Candidates: 10 films that contain antimony. Wanted: a surface energy of 0.920 J/m², tolerance 0.020 J/m². The surface energy is computed candidate by candidate with PBE in VASP 6.6.1.

Known mean nearest-neighbour distances from earlier calculations, listed by candidate:

| candidate | crystal structure | film | mean nearest-neighbour distance (Å) |
|---|---|---|---|
| KSbSe2(001) | P2/c | 12.5 Å | 2.76 |
| GaInSbAs(010) | Pmm2 | 15.4 Å | 2.64 |
| AlInSbP(11-20) | P3m1 | 6.5 Å | 2.48 |
| In2SbAs(11-20) | R3m | 9.1 Å | 2.72 |
| MgPtSb(110) | half-Heusler | 4.5 Å | 2.60 |
| HgSb4(001) | P2_1/c | 14.3 Å | 2.85 |
| ZrCoSb(110) | half-Heusler | 8.6 Å | 2.52 |
| WMoSb2(11-20) | P-6m2 | 7.1 Å | 2.54 |
| AlGaBiSb(11-20) | R3m | 6.7 Å | 2.72 |
| PbSb2O6(11-20) | P-31m | 10.8 Å | 2.03 |

Among films that contain antimony, a larger mean nearest-neighbour distance mostly goes with a lower surface energy. This is known from earlier results. The search uses it to pick candidates.

The search starts with WMoSb2(11-20), which gives 0.782 J/m². The value is too low, so the search moves to a smaller mean nearest-neighbour distance. AlInSbP(11-20) has 2.48 Å, and its result is 0.490 J/m². AlInSbP(11-20) went the wrong way. So the mean nearest-neighbour distance alone does not decide the result. The search continues. To bring the result up, PbSb2O6(11-20) is calculated next, with a smaller mean nearest-neighbour distance of 2.03 Å. It gives 0.917 J/m². This crystal fits. The search is complete after three runs.